## Tuning the lattice parameter a of Zr (fcc) by share of Zr replaced by Al

This section determines, by PBEsol calculations in VASP, the share of Zr replaced by Al for which the lattice parameter a of Zr (fcc) is 3.9988 Å, within 0.0200 Å. No settings other than 0, 25, 75 and 100 % are accessible to calculation.

The initial run is made at 25 % and gives 4.3299 Å. This value is too high, and a single run does not show which way to go. A second run is therefore made at 75 %, giving 4.0732 Å. Drawing a straight line through the two latest results gives about 89 % for the target. The run is made at 100 %, the nearest available setting, and yields 4.0121 Å. As this is within the tolerance of the target value, no further runs were made. The search required three runs.

The table below lists each run in the sequence in which it was performed.

```
share replaced (%),a (Å)
25,4.3299
75,4.0732
100,4.0121
```